We looked for the biaxial strain in the (001) plane at which the effective electron mass of ZrHf3O8 (I-42m) comes to 0.83 mₑ, give or take 0.01 mₑ. All runs were done with PBE in VASP. Runs exist for -1, 0, +1 and +2 % and for no other settings.

At 0 %, the first result is 0.88 mₑ. The target is lower than that, but one point isn't enough to know which way to go. A run at +1 % gives 0.85 mₑ.

A straight line through the last two runs reaches the target at about +1.7 %. The nearest available setting is +2 %, which gives 0.83 mₑ. This lands within the tolerance around the target of 0.83 mₑ, so no further runs are needed.